For GaInBP3 (P3m1), we look for the strain along [0001] under uniaxial stress that brings the maximum zone-centre phonon frequency without LO shift to 741.42 cm⁻¹, to within 1.00 cm⁻¹, using PBEsol calculations in VASP. For this, the options are -3, -2, -1 and 0 %, with nothing outside that list.

The first run, at 0 %, gives 721.60 cm⁻¹. Run one used an extreme setting, and its value was too low. That leaves settings on one side only, and -1 % comes next, giving 732.02 cm⁻¹. The last two runs, joined by a straight line, suggest about -1.9 %. At -2 %, the nearest setting on offer, the result is 742.05 cm⁻¹. That is within tolerance of the target, so the search stops here after three runs.